## Which pressure gives ZrSnS4 (P2/m) the wanted minimum direct gap

Target: a minimum direct gap of 1.144 eV, within 0.008 eV, for ZrSnS4 (P2/m). Setting varied: pressure. Method: HSE06 in VASP 6.6.1. All calculations use structures previously relaxed with PBE+D3(BJ). The accessible settings are limited to 0, 0.5, 1, 1.5 and 2 GPa.

Run one, at 0 GPa: 1.296 eV. Starting from an end of the range gave a value that was too high. All remaining settings lie on one side, and 0.5 GPa is next. The result is 1.249 eV. By a linear estimate the target lies at about 1.62 GPa. The run at 1.5 GPa, the nearest setting, gives 1.178 eV. Drawing a straight line through the last two points puts the target near 1.98 GPa. At 2 GPa, the nearest available setting, the value is 1.141 eV. The result lies close enough to 1.144 eV, within the tolerance, and the search is complete.

The runs, in the order performed, are as follows.

| pressure (GPa) | minimum direct gap (eV) |
|---|---|
| 0 | 1.296 |
| 0.5 | 1.249 |
| 1.5 | 1.178 |
| 2 | 1.141 |